Selecting a crystal by minimum direct gap from crystals that contain indium

The question here is which of 9 crystals that contain indium has a minimum direct gap of 0.24 eV, within 0.05 eV. I calculated the minimum direct gap for one candidate at a time with SCAN in VASP. The geometry of each crystal comes from a prior relaxation with PBEsol.

The candidates and their known mean atomic masses are as follows.

<table>
<tr><th>candidate</th><th>mean atomic mass (u)</th></tr>
<tr><td>Al2In3SbP4 (Cm)</td><td>64.41</td></tr>
<tr><td>In3As2P (Imm2)</td><td>87.55</td></tr>
<tr><td>Y2Sc2InN5 (R3m)</td><td>45.26</td></tr>
<tr><td>In2BN3 (P3m1)</td><td>47.08</td></tr>
<tr><td>Sc3In2N5 (R-3m)</td><td>43.45</td></tr>
<tr><td>Sc3GaIn3N7 (R3m)</td><td>46.22</td></tr>
<tr><td>AlIn3P4 (R3m)</td><td>61.92</td></tr>
<tr><td>AlIn3As3P (R3m)</td><td>78.40</td></tr>
<tr><td>In3As2P (P3m1)</td><td>87.55</td></tr>
</table>

Earlier results for crystals that contain indium show that those with a higher mean atomic mass mostly have a smaller minimum direct gap, and I used this to guide the choice.

1. I began with Y2Sc2InN5, which gave 1.61 eV.
2. The value was too high. AlIn3As3P has a higher mean atomic mass (78.40 u) and gave 0.55 eV.
3. With the result too high, a higher mean atomic mass was called for, and In3As2P (Imm2) (87.55 u) came next, giving 0.25 eV.

With this result inside the tolerance, this crystal is the one sought, found after three runs.